We want to know at which biaxial strain in the (111) plane the volume per atom of SrSnO3 (cubic perovskite) comes to 13.33 Å³, give or take 0.05 Å³. The calculations were done with PBEsol in VASP. Keep in mind that we can run it at -1.5, 0, +1.5 and +3 %, and at no other setting.

The first run, at 0 %, gave 13.42 Å³. Up to now the value is too high. It is known that stretching a crystal usually gives it more volume. Following that, the search moves on to -1.5 %, where the result is 13.18 Å³. The two neighbouring settings -1.5 % and 0 % give results on either side of 13.33 Å³, and neither is within the tolerance. The better of them is 0 %, with 13.42 Å³. A straight line between the two results meets the target at about -0.6 %, which falls between the available settings.